This memo tracks a search over 14 crystals of space group P4/mmm. Target longitudinal speed of sound: 6.7 km/s, within 0.2 km/s. Runs use PET-OMat-S in UPET, one crystal at a time.

The table lists the known mean atomic mass of each candidate.

```
candidate   mean atomic mass (u)
LiAl3Ni12                     50
Co9Ni2Pt                      70
BaFe2PbO6                     55
CsSnI2Br                     117
HfTi3Nb2N6                    49
Al2TeS                        53
Mn4Ga5Ni                      63
Ca2TiCrO6                     28
TiRu2W                       108
CsCu4As3                      76
NiAg3                         96
La3Al2FeO9                    45
NaLaSn2S6                     59
TaNbCo6                       78
```

Earlier results for crystals of space group P4/mmm show that a higher mean atomic mass mostly goes with a lower longitudinal speed of sound. This guides the choice.

First candidate: NaLaSn2S6. Its longitudinal speed of sound is 4.4 km/s.

The result is below target. We move to a lower mean atomic mass and pick Ca2TiCrO6 (28 u). Result: 8.1 km/s.

Linear estimate from the last two results: mean atomic mass near 40 u. Closest remaining candidate: La3Al2FeO9, at 45 u. Result: 6.8 km/s.

This crystal fits the target 6.7 km/s. The search ends here, after three runs.